### Tuning the density of Si2Ge2SnC (P3m1) by biaxial strain in the (0001) plane

Exercise: at which biaxial strain in the (0001) plane does the density of Si2Ge2SnC (P3m1) reach 4.876 g/cm³, within 0.020 g/cm³? Calculations with r2SCAN+SOC in the unnamed code answer this. We may compute the crystal at -2, -1, 0, +1 and +2 % and at no other setting.

Run 1, at -1 %, gives 4.804 g/cm³. So far the result is too low, and stretching a crystal usually lowers its density. This points to -2 %, which gives 4.885 g/cm³. This matches 4.876 g/cm³ within the tolerance, which ends the search. Exactly 4.876 g/cm³ would lie at about -1.89 %, by interpolation between the runs.